The pressure is sought at which ScAlO3 (C2/c) has a mean nearest-neighbour distance of 1.9079 Å, with a tolerance of 0.0010 Å. Calculations with r2SCAN in the unnamed plane-wave code decide the question. Runs can be performed at 0, 4, 8 and 12 GPa, and at no other setting.

At 12 GPa the calculation yields 1.8784 Å.

The current result is too low, and pressure usually brings the atoms closer together. The search therefore moves to 4 GPa. Result: 1.8972 Å.

From the last two runs a linear estimate gives about -0.6 GPa, so the next run is at 0 GPa, the nearest setting to it. It returns 1.9076 Å.

The result lies within the tolerance, so the search ends here.

Every run from the preceding description appears in the table below, in sequence.

```
pressure (GPa)  mean nearest-neighbour distance (Å)
12                                           1.8784
4                                            1.8972
0                                            1.9076
```